Which of 16 crystals of space group Pc that contain oxygen has a band gap of 1.359 eV, within 0.200 eV? You calculate the band gap for one candidate at a time with PBE in VASP.

The table gives the mean atomic mass, already known, for every candidate.

| candidate | mean atomic mass (u) |
|---|---|
| VWO4 | 49.8 |
| NaLiAl2O4 | 18.5 |
| TaBiP4O10 | 42.1 |
| TaSbP4O10 | 36.7 |
| SiGeO4 | 27.5 |
| AlGaSiO5 | 25.6 |
| ZrWO4 | 56.5 |
| ScTaO4 | 48.3 |
| HfWO4 | 71.1 |
| ZrTiO4 | 33.8 |
| ReMoN2O2 | 57.0 |
| WSnO5 | 54.6 |
| HfVO4 | 48.9 |
| MgZn3O4 | 35.6 |
| HfNbO4 | 55.9 |
| TaAsP4O10 | 33.7 |

We pick candidates with a simple rule that holds for crystals of space group Pc that contain oxygen: a higher mean atomic mass usually comes with a smaller band gap.

The first candidate is HfNbO4, and its band gap comes out as 0.000 eV. The value is too low. Next is TaBiP4O10, whose mean atomic mass of 42.1 u is lower, and the result is 1.401 eV. That matches the target of 1.359 eV, and the search ends after two runs.